The aim is to find the biaxial strain in the (0001) plane at which KLiTa2O6 (R3) has a volume per atom of 12.646 Å³ to within 0.030 Å³, using SevenNet-l3i5 in SevenNet. We can carry out calculations at -1.5, -0.75, 0 and +1.5 %, and at no other settings.

We started at 0 %, which gives 12.878 Å³. Because stretching a crystal usually gives it more volume, a result that is too high calls for a move towards -0.75 %. That run gives 12.715 Å³. The change was in the right direction but too small, so the next run is at -1.5 %, giving 12.556 Å³. No setting meets the tolerance. The target of 12.646 Å³ lies between the results for the neighbouring settings -1.5 % and -0.75 %, but neither is close enough. The closer is -0.75 %, at 12.715 Å³. A straight line between the two results reaches the target at about -1.08 %.